Which of the crystals that contain tellurium reaches the wanted band gap?

The goal is a band gap of 0.87 eV, within 0.07 eV, among 10 crystals that contain tellurium. We calculate candidates one by one with PBEsol+U in VASP 6.6.1. We relax the crystal structures with r2SCAN before these calculations.

The known mean atomic mass of every candidate appears in the following table.

```
candidate	structure	mean atomic mass (u)
ZnCdHgTe3	Imm2	126.9
AlInAg2Te4	I-4	108.5
Hg6Te3Se2S	P3m1	148.0
Cu2GeTeS2	Imm2	65.2
Li2AlInTe4	I-4	83.3
ZnTe	zinc blende	96.5
BeTe	zinc blende	68.3
ZnAu2GeTe4	I-4	130.3
ZnCdTe2	Pmn2_1	108.2
ZnBeTe2	P-4m2	82.4
```

Earlier results for crystals that contain tellurium suggest a rule of thumb. If the mean atomic mass is higher, the band gap is mostly smaller, and this steers the search. The first candidate is Li2AlInTe4, and its band gap comes out as 1.78 eV. We need a lower result, so we take ZnCdTe2, with a higher mean atomic mass of 108.2 u. The calculation gives 0.86 eV. That makes this crystal the one we want, and we stop here.